At which strain along [0001] under uniaxial stress does the uniaxial stress of ZnS (P6_3mc) come to -1.8 GPa? The answer is found by calculations with PBE in SIESTA. A deviation of up to 0.2 GPa is accepted. Only the settings -1.5, -0.75, +0.75 and +1.5 % are available for runs.

At -0.75 %, the first run gives -1.0 GPa. The current value is too high. It is known that more stretching needs more tensile stress. The search therefore moves to -1.5 %, which gives -1.7 GPa. The result matches the target of -1.8 GPa within the tolerance. No further runs are needed.